Locating the strain along [11-20] under uniaxial stress that yields a desired mean nearest-neighbour distance for SiO2 (P6_3/mmc)

At which strain along [11-20] under uniaxial stress does the mean nearest-neighbour distance of SiO2 (P6_3/mmc) reach 1.6129 Å, within 0.0006 Å? We answer this with Vashishta calculations in LAMMPS 22 Jul 2025. Only the settings -2.4, -1.2, 0, +1.2 and +2.4 % are admissible for the calculations.

A first calculation at −2.4 % returns 1.6009 Å. The value obtained so far is too low. It is known that stretching a crystal usually moves its atoms apart, so the search moves to −1.2 % and obtains 1.6055 Å. Linear estimation from the two latest runs gives about +0.7 %. The nearest available setting is +1.2 %, which returns 1.6111 Å. A straight line through the last two runs reaches the target at about +2.0 %. The nearest available setting, +2.4 %, gives 1.6132 Å. The result is close enough to the target of 1.6129 Å, so no further runs are needed.